Tuning the mean nearest-neighbour distance of SrZrO3 (I4/mcm) through the strain along [001] under uniaxial stress

At which strain along [001] under uniaxial stress does the mean nearest-neighbour distance of SrZrO3 (I4/mcm) come to 2.218 Å, within 0.001 Å? Calculations with PBE in VASP answer this. At present, the runs are limited to -1.6, -0.8, 0, +0.8 and +1.6 %.

First, at 0 %: 2.210 Å. The value so far is too low. Since stretching a crystal usually moves its atoms apart, the next run uses +1.6 %, which gives 2.218 Å. With the target of 2.218 Å met within the tolerance, the search ends.